### Search over strain along [001] under uniaxial stress for a target mean nearest-neighbour distance of Ba4ZrHf3S12 (P-1)

A search was made for the strain along [001] under uniaxial stress that brought the mean nearest-neighbour distance of Ba4ZrHf3S12 (P-1) to 2.608 Å, within 0.001 Å, using calculations with PBEsol in VASP. The calculations were restricted to -3, -2, -1 and 0 %, and no other settings were available.

The search began at 0 %, where the result was 2.626 Å. The current value was too high, and because stretching a crystal usually moves its atoms apart, the search turned to the side this implied. At -1 % the result was 2.618 Å. From a linear estimate based on the last two runs, the target was expected at about -2.2 %. The next run, at -2 %, gave 2.608 Å. This value satisfied the tolerance set for the target, and the search finished after three runs in total.